### Adjusting pressure to set the volume per atom of KOs2S6 (Fd-3m)

Calculations with PET-OMat-S in UPET 0.3.1 were used to find the pressure that brings the volume per atom of KOs2S6 (Fd-3m) to 21.3 Å³ within 0.2 Å³. Calculations are available only at 0, 2, 4 and 8 GPa.

Starting at 0 GPa, the calculation gives 24.7 Å³.
Because pressure lowers the volume per atom and the present value is too high, setting 2 GPa was taken next. It gave 23.8 Å³.
From a straight line through the previous two runs, the target is expected at about 7.6 GPa. The next run was therefore made at 8 GPa and gives 21.4 Å³.
The result agrees with the target of 21.3 Å³ within the tolerance, so no further runs were made.